The target is a mean nearest-neighbour distance of 2.78 Å, with a tolerance of 0.03 Å, and the candidates are 15 crystals of two elements. Their mean nearest-neighbour distance is calculated individually with LDA in VASP 6.6.1.

For all candidates the mean atomic mass is available in advance. It is listed below.

\begin{tabular}{lr}
\hline
candidate & mean atomic mass (u) \\
\hline
W6C5 (C2/m) & 105.7 \\
Co5Mo3 (R32) & 72.8 \\
AuPt7 (Fm-3m) & 195.3 \\
YF3 (Immm) & 36.5 \\
SiGe (P2\_1) & 50.4 \\
Cu3Sb (Fm-3m) & 78.1 \\
ZrO2 (P4\_2/nmc) & 41.1 \\
Ni3Sn4 (C2/m) & 93.0 \\
GaP (R-3m) & 50.3 \\
CoO (R-3m) & 37.5 \\
YTl (CsCl type) & 146.6 \\
HfRu (CsCl type) & 139.8 \\
HfS (WC type) & 105.3 \\
AlN (zinc blende) & 20.5 \\
AlAs (wurtzite) & 51.0 \\
\hline
\end{tabular}

For crystals of two elements, previous calculations indicate that the mean nearest-neighbour distance is mostly larger where the mean atomic mass is higher. The candidates are selected on this basis.

1. The search begins with SiGe. Its mean nearest-neighbour distance is 2.40 Å.
2. Too low a result calls for a higher mean atomic mass. The candidate HfS, at 105.3 u, gives 2.56 Å.
3. By a linear estimate, the target corresponds to a mean atomic mass of about 180.8 u. The candidate nearest to this, AuPt7 at 195.3 u, yields 2.77 Å.

This is the crystal that was looked for, and the search stops here.